The question here is at which strain along [0001] under uniaxial stress the band gap of LuF3 (P-3m1) reaches 6.793 eV, within 0.007 eV. We answer it with AM05 calculations in Elk. Before these calculations, the structures were relaxed with a different method, PBE. The choice is limited to -3.6, -2.4, -1.2 and 0 %. Runs at other settings are not possible.

Our starting point is 0 %, which gives 6.930 eV. Because the first run already sat at the end of the range and came out too high, every remaining setting lies on one side of it. We therefore continued with −2.4 % and obtained 6.849 eV.

A linear estimate from the last two runs puts the target near −4.1 %. We run at −3.6 %, the closest setting available, and get 6.794 eV. With this result inside the tolerance, the search is complete. It took three runs in total.